I now ask what biaxial strain in the (0001) plane brings the minimum direct gap of GaIn3O6 (R3) to 1.493 eV, allowing a tolerance of 0.005 eV. To find out, I carried out a series of PBEsol calculations in VASP 6.6.1. The available data are limited to the settings -3, -2, -1 and 0 %.

The run at -1 %, with which I began, gives 1.465 eV.

This is too low. Since one run does not tell me in which direction to move, I made a second run at -2 %, which gives 1.496 eV.

That is close enough to 1.493 eV, and the search is complete.